Screening crystals of space group Fmm2 for a target mean nearest-neighbour distance

Our question: which of 14 crystals of space group Fmm2 has a mean nearest-neighbour distance of 2.5519 Å, within 0.0200 Å? We calculate the mean nearest-neighbour distance for one candidate at a time, with PBE in VASP.

The mean atomic mass needs no new calculation. Here are the known values for all candidates.

\begin{tabular}{lr}
\hline
candidate & mean atomic mass (u) \\
\hline
Al8CoNiCu4Pt2 & 61.1 \\
MnFeCo & 56.6 \\
Si4GeSn3 & 67.6 \\
Li2Ag2Sn2Sb3As & 90.7 \\
FeCo3B2 & 42.4 \\
NiAu2Pd2Pt3 & 156.3 \\
Si3C & 24.1 \\
Ni3Au2Pd2Pt & 122.2 \\
W3Si5Ge & 85.0 \\
Li5CdAg6Sn4 & 79.3 \\
Sc2Co2SiSn & 59.1 \\
Cs2Au2Br3Cl3 & 100.6 \\
Fe2NiPtB2 & 64.5 \\
Si3Ge & 39.2 \\
\hline
\end{tabular}

We can use a trend seen in crystals of space group Fmm2. Those with a higher mean atomic mass mostly have a larger mean nearest-neighbour distance. We begin with Si3Ge. Its calculated mean nearest-neighbour distance is 2.3790 Å. To bring the value up, the next candidate has a higher mean atomic mass: Al8CoNiCu4Pt2 (61.1 u). The result is 2.5524 Å. This crystal is the one we were looking for.